The question is which biaxial strain in the (001) plane brings the density of Zr2NbO6 (Immm) to 6.152 g/cm³ within 0.010 g/cm³. It is answered by runs with LAK in VASP. The available settings are limited to -2.4, -1.6, -0.8 and 0 %.

At -1.6 %, the first calculation gives 6.237 g/cm³. So far the value is too high. It is known that stretching a crystal usually lowers its density. This points to -0.8 % as the next setting. The result is 6.184 g/cm³. Joined by a straight line, the last two runs reach the target at about -0.32 %. So the next run is at 0 %, the nearest setting available. It gives 6.133 g/cm³. No setting meets the target. The target 6.152 g/cm³ falls between the results for -0.8 % and 0 %, which are neighbours. Both miss the tolerance. The nearer one is 0 %, at 6.133 g/cm³. Linear interpolation gives about -0.30 %.